The aim was to find the biaxial strain in the (001) plane at which the density of CdGeH2O4 (Pm) came to 5.90 g/cm³, within 0.01 g/cm³. The runs used PBEsol in VASP. Only a fixed set of settings was available for the simulations: -3, -2, -1 and 0 %.

The search began at 0 %, which gave 5.84 g/cm³. With the current value too low, the search drew on a basic fact: stretching a crystal usually lowers its density. Following it, the next run was made at −2 % and gave 5.98 g/cm³. A linear estimate from the last two runs put the target near −0.9 %, so the run was made at −1 %, the closest setting available. It gave 5.91 g/cm³. This result fell within the tolerance, so no further runs were needed. In all, the search took three runs.